**How to screen films that contain iron for a target surface energy**

In this example, the question is which of 13 films that contain iron has a surface energy of 3.18 J/m², within 0.10 J/m². We calculate the surface energy for one candidate at a time, using PBEsol in VASP.

Earlier calculations give the mean nearest-neighbour distance of each candidate, listed in the table below.

| candidate | crystal structure | film | mean nearest-neighbour distance (Å) |
|---|---|---|---|
| MnFe2Co(110) | P4mm | 5.9 Å | 2.366 |
| FeRu(001) | Fd-3m | 3.7 Å | 2.422 |
| FeCoPt(100) | Imm2 | 6.6 Å | 2.450 |
| FeCoB2(100) | Pmn2_1 | 7.5 Å | 1.925 |
| CrFe4(100) | C2/m | 11.4 Å | 2.360 |
| AlFe2Co(110) | P4/mmm | 7.7 Å | 2.389 |
| FeBiI(100) | Pmn2_1 | 5.6 Å | 2.516 |
| FeNiB2(010) | Pmc2_1 | 11.7 Å | 1.924 |
| FeCo2Ni3(100) | C2/m | 6.0 Å | 2.422 |
| FeNi4(100) | C2/m | 3.6 Å | 2.359 |
| ScTaFeRu(110) | P4mm | 6.6 Å | 2.578 |
| FeNi4Pd2(100) | C2/m | 8.5 Å | 2.457 |
| Mn3FeTe4(10-10) | P-3m1 | 3.5 Å | 2.637 |

Among films that contain iron, those with a larger mean nearest-neighbour distance have mostly shown a lower surface energy in earlier results. That rule guides the choice here.

As a first try, FeBiI(100) gives 0.50 J/m². That falls short, so the next candidate is FeNiB2(010), with a smaller mean nearest-neighbour distance of 1.924 Å. Its result is 3.12 J/m². That value is close enough to the target of 3.18 J/m², and this crystal is the one the search was after. It took two runs.